Using UPET 0.3.1 with PET-MAD-S 1.6, we search for the strain along a shortest lattice vector under uniaxial stress at which ReMoSe3S (single layer) has a mean nearest-neighbour distance of 2.452 Å, to within 0.001 Å. Runs can be done at -1.2, 0, +1.2 and +2.4 %, but not at any setting in between or beyond.

We start at 0 % and get 2.462 Å. Since the result is too high and the direction is not yet known, we make a second run at +1.2 %. The result is 2.461 Å. That moved in the right direction without getting there, so we go on to +2.4 % and get 2.452 Å. That is close enough to the target of 2.452 Å, so the search ends after three runs.